The question in this section is which of 12 crystals that contain silicon has an effective electron mass of 1.3 mₑ, to within 0.1 mₑ. The effective electron mass was calculated one candidate at a time with PBE in CP2K. Prior to the calculations reported here, each structure was relaxed with PBEsol.

The following table shows the band gap of each candidate, which was obtained in earlier calculations.

```
candidate   structure  band gap (eV)
Si2CO6           C222           5.85
Si4GeSnO12         C2           3.81
MgZn3Si4N8         P1           3.52
Mg2SiSnN4          Pc           2.22
Si13Ge             Cm           0.61
ZrSi4GeO12       C222           4.67
Hf3SiO8         I-42m           4.68
ScInSi2O7          C2           3.67
Hf2SiSnO8          Pm           2.82
Si4Ge5Sn           Cm           0.35
HfSiGeSnO8       Imm2           1.87
Si7GeC8           R3m           1.72
```

Previous results indicate that, for crystals that contain silicon, those with a larger band gap tend to have a larger effective electron mass as well. I used this to select the candidates. I began with HfSiGeSnO8, which gives 0.3 mₑ. The result falls short of the target, so Hf3SiO8 was chosen for its larger band gap (4.68 eV). It gives 1.3 mₑ. This is close enough to 1.3 mₑ to meet the tolerance, so this crystal is the one that was wanted.